Task: among 10 crystals of two elements, locate one whose elastic constant C33 lies within 8 GPa of 443 GPa. Each candidate gets its own PET-MAD-S 1.6 calculation in UPET. The mean nearest-neighbour distances of the candidates come from earlier calculations and are listed below.

```
candidate  structure  mean nearest-neighbour distance (Å)
ZrO2        P4_2/mnm                                2.105
SiGe        wurtzite                                2.402
MgS         wurtzite                                2.451
HgTe        wurtzite                                2.840
GeTe             R3m                                2.827
NbCu2         P6_422                                2.574
CdTe          P3_121                                2.869
Li5As            R32                                2.734
SiGe              R3                                2.406
Lu2Mg            R32                                3.314
```

Among crystals of two elements, a larger mean nearest-neighbour distance mostly goes with a lower elastic constant C33, according to earlier results. The search uses this to pick candidates.

First candidate: HgTe. Its elastic constant C33 comes out at 73 GPa.

Below target, so a smaller mean nearest-neighbour distance is next: ZrO2 (2.105 Å) gives 445 GPa.

This is the crystal we want, and the search ends.